### Searching crystals of space group Cmm2 for a wanted band gap

We looked for a crystal among 8 crystals of space group Cmm2 whose band gap is 0.620 eV, with a tolerance of 0.090 eV. Each candidate was calculated in turn with rVV10 in the unnamed plane-wave code. Earlier calculations give us the mean nearest-neighbour distance of each candidate, listed in the following table.

| candidate | mean nearest-neighbour distance (Å) |
|---|---|
| Ba3HfTi2O9 | 2.13 |
| AlGa4InN6 | 1.96 |
| WMoTe4 | 2.76 |
| CdSn5S6 | 2.69 |
| Ba3ZrTi2O9 | 2.13 |
| Ba3Ti2SnO9 | 2.13 |
| CdSn5Se6 | 2.90 |
| CdSn5O6 | 2.23 |

Earlier results for crystals of space group Cmm2 show that those with a larger mean nearest-neighbour distance mostly have a smaller band gap. We used this to guide which candidate to try. First we calculated CdSn5O6: 0.000 eV. The result is too low. AlGa4InN6, with a mean nearest-neighbour distance of 1.96 Å, is a candidate with a smaller mean nearest-neighbour distance, and it gives 0.658 eV. This matches 0.620 eV within the tolerance, so the search is over.